**Locating a crystal with a chosen ionisation energy among films that contain potassium**

We look for a crystal among 12 films that contain potassium whose ionisation energy is 4.361 eV, to within 0.100 eV. Each candidate is calculated separately with r2SCAN, using GPAW 26.7.0. Earlier calculations already give the band gap for every candidate. These values are collected in the following table.

| candidate | crystal structure | film | band gap (eV) |
|---|---|---|---|
| KBiS2(11-20) | R-3m | 6.2 Å | 0.97 |
| KHgS(001) | C2/m | 7.1 Å | 1.48 |
| K2HBrO(100) | P2_1/m | 19.0 Å | 4.04 |
| Rb2KCl3(110) | – | 8 Å, Rb at the surface | 4.97 |
| KSbS2(001) | C2/c | 5.8 Å | 1.71 |
| KInS2(11-20) | R-3m | 7.8 Å | 2.94 |
| KBrO3(11-20) | R3m | 8.9 Å | 4.59 |
| KNO3(11-20) | R3m | 5.5 Å | 3.92 |
| KSeCN(010) | Pbcm | 16.7 Å | 4.19 |
| KLuS2(11-20) | R-3m | 8.0 Å | 3.03 |
| RbKIBr(110) | P4/mmm | 13.8 Å | 4.74 |
| KMgBi(100) | P4/nmm | 4.9 Å | 1.10 |

Previous results for films that contain potassium suggest a rule we can use here: a larger band gap mostly comes with a higher ionisation energy. We pick candidates accordingly.

We begin with KSeCN(010). Result: 5.830 eV.

We are above the target and go to a smaller band gap: the calculation for KSbS2(001), with a band gap of 1.71 eV, yields 5.016 eV.

The result is above the target. We therefore choose a candidate with a smaller band gap, namely KBiS2(11-20) (0.97 eV), and obtain 4.317 eV.

This value matches the target of 4.361 eV, so the crystal is the one sought, and we stop here.